# Energy above the undeformed crystal of Zr (hcp) as a function of isotropic strain

Search over isotropic strain for Zr (hcp). Goal: energy above the undeformed crystal = 25 meV/atom within 3 meV/atom. Runs: r2SCAN, the unnamed code. Runs are available only at +0.5, +1, +1.5, +2, +2.5 and +3 %.

At +1.5 %: 14 meV/atom. Because the energy rises as the crystal is deformed further, a value that is too low calls for a step toward +2.5 %. Run at +2.5 %: 37 meV/atom. Target lies between the results at +1.5 % and +2.5 %. Next run at +2 %: 24 meV/atom. That meets the tolerance. No further runs needed.